Search over pressure for the mean nearest-neighbour distance of NbBiO4 (I-4m2)

The aim was a mean nearest-neighbour distance of 2.0125 Å for NbBiO4 (I-4m2), with a tolerance of 0.0030 Å, reached by varying the pressure. All runs were done in SevenNet 0.13.0 at the SevenNet-l3i5 level. Runs were available for 0, 5, 10, 15 and 20 GPa, and only for these.

At 20 GPa, the starting point, the result was 1.9989 Å. It is known that pressure usually brings the atoms closer together. With the value too low, 15 GPa was chosen next and gave 2.0114 Å. Since this met the target within the tolerance, the search was complete after two runs.